In this example, runs with PBE in VASP are made at different settings of thickness of a film with (0001) faces until the work function of Zn (hcp) lies within 0.01 eV of 4.34 eV. Only the settings 4.9, 7.4, 9.9 and 12.4 Å can be computed.

We begin at 12.4 Å, which yields 4.07 eV. An extreme setting was used first, and the value it produced is below the target. Because no setting lies further out, the search proceeds inward to 7.4 Å, which gives 4.22 eV. The direction was right, but the value is still short of the target. A run further along, at 4.9 Å, gives 4.34 eV. This is within the tolerance, so the search ends.